Which pressure gives the target minimum direct gap for HgTe (P3_221)

Using GPAW with PBE0@PBE, I looked for the pressure at which the minimum direct gap of HgTe (P3_221) came to 1.752 eV, allowing a deviation of 0.010 eV. All structures had been relaxed with r2SCAN first, and the calculations here were done on those. The set of settings open to calculation was 0, 0.5, 1 and 2 GPa, and nothing else.

Starting at 0 GPa, I got 1.884 eV. The result from the first run, made at an end setting, was too high. Because no setting existed past that end, the search could only continue in one direction, and 1 GPa gave 1.693 eV. Drawing a straight line through the last two results put the target at roughly 0.69 GPa, so I ran the closest available setting, 0.5 GPa. It gave 1.753 eV. With that run inside the tolerance, the search was complete after three runs.